Which of 13 point defects in crystals that contain aluminium has a substitution energy of 2.90 eV, to within 0.30 eV? To answer this, candidates are calculated one after another with PBEsol, using Quantum ESPRESSO 7.5. The table below records the change in volume per atom of the candidates, taken from earlier calculations.

```
candidate	crystal structure	defect	change in volume (%)
Al2CuAg	P4mm	Au-doped, cell of 32 atoms	-0.08
Al4CoNiRu2	R-3m	Mn-doped, cell of 32 atoms	-0.73
TaAlO4	Cmmm	W-doped, cell of 24 atoms	-0.86
Al3Cu2	P-3m1	In-doped, cell of 30 atoms	4.41
TiNbAl6	Cmmm	V-doped, cell of 32 atoms	-1.00
AlGa2InO6	R3	Pb-doped, cell of 40 atoms	1.24
Al3InO6	R3	Pb-doped, cell of 40 atoms	5.32
SrLaAlO4	I4mm	Br-doped, cell of 35 atoms	4.13
YAlIn2N4	Pm	Pb-doped, cell of 32 atoms	0.53
InAlN2	P3m1	O-doped, cell of 36 atoms	0.73
AlN	rock salt	As-doped, cell of 54 atoms	4.27
Li2AlAg	F-43m	Zn-doped, cell of 32 atoms	-0.15
ZrAl3	I4/mmm	Sc-doped, cell of 32 atoms	0.05
```

Earlier results for point defects in crystals that contain aluminium show that those with a larger change in volume per atom mostly have a higher substitution energy, and this guides the choice of candidates.

The first candidate is Au-doped Al2CuAg, whose substitution energy comes out as -0.46 eV. The result lies below the target. Accordingly, Pb-doped AlGa2InO6 was selected, whose change in volume per atom of 1.24 % is larger. Its calculation yielded 2.70 eV. As this agrees with the target of 2.90 eV, the crystal in question is the one sought, found after two runs.